The search concerns InAs (zinc blende) and asks which share of As replaced by P brings its volume per atom to 26.8 Å³, within 0.2 Å³. The answer is obtained from PBE+D3(BJ) calculations in CP2K 2026.2. Calculations are available only at 0, 25, 50, 75 and 100 %.

A first calculation at 100 % yields 25.8 Å³. A value that is too low at the very edge of the range leaves only one direction open. Accordingly, 75 % is tried next, with a result of 26.5 Å³. The direction of the last step was correct, but its size was not sufficient. A run further on, at 25 %, yields 28.1 Å³. As the target falls between the values obtained at 25 % and 75 %, an intermediate run is made at 50 %. The result is 27.3 Å³. No available setting meets the target. The results for the adjacent settings 50 % and 75 % bracket 26.8 Å³, yet both fall outside the tolerance. The nearest result is that of 75 %, namely 26.5 Å³, and a straight line between the two results reaches the target at roughly 66 %.